This entry seeks, among 13 crystals that contain niobium, one with an elastic constant C12 of 149.23 GPa, within 6.00 GPa. The elastic constant C12 is calculated for one candidate at a time with PBEsol in VASP.

Each candidate's formation energy, taken from earlier calculations, is shown in the following table.

```
candidate   structure  formation energy (eV/atom)
NbW3           P4/mmm                       -0.06
Ta4NbP5         P-6m2                       -1.03
Ta2NbN3           R32                       -1.37
NbSF2          P4/mmm                       -2.06
CsNbO3           P4mm                       -2.56
Zr3NbC4         Pm-3m                       -0.86
TaNb        CsCl type                        0.00
NaNbN2           R-3m                       -0.93
Nb2C        CdI2 type                       -0.56
Nb3Os           Pm-3n                       -0.27
LiTaNbAgO6         R3                       -2.34
NbCu2Pt        P4/mmm                        0.00
NbCrC2         P4/mmm                       -0.16
```

In earlier results for crystals that contain niobium, crystals whose formation energy is higher mostly had a higher elastic constant C12. The search follows this rule within the family.

TaNb comes first. Its elastic constant C12 is 156.76 GPa. Since the result exceeds the target, NbW3 follows, its formation energy being lower at -0.06 eV/atom. The result is 223.42 GPa. Against expectation, the result for NbW3 moves away from the target, so formation energy is not the only influence. With the result too high, Ta4NbP5 is chosen for its lower formation energy of -1.03 eV/atom. It returns 124.78 GPa. From a linear estimate the target lies near a formation energy of -0.79 eV/atom. Among the candidates left, Zr3NbC4 at -0.86 eV/atom is closest. It returns 112.77 GPa. The result for Zr3NbC4 moved away from the target, against the rule of thumb, so the formation energy is not all that counts. Since the result falls short of the target, Nb3Os follows, its formation energy being higher at -0.27 eV/atom. The result is 143.70 GPa. This crystal matches the target of 149.23 GPa and is the one that was looked for. The search ends after five runs.